Which biaxial strain in its plane brings the ionisation energy of TlI (single layer) to 5.59 eV, within 0.02 eV? Calculations with rev-vdW-DF2, carried out in VASP, settle this. The settings open to calculation are 0, +1.5, +3 and +6 %.

The search starts at 0 %, where the value is 5.36 eV.

With the first run at the edge of the range and its value too low, one side of the range is closed. The next run is at +3 %. Its value is 5.59 eV. With this result the target is met within the tolerance. In total the search took two runs.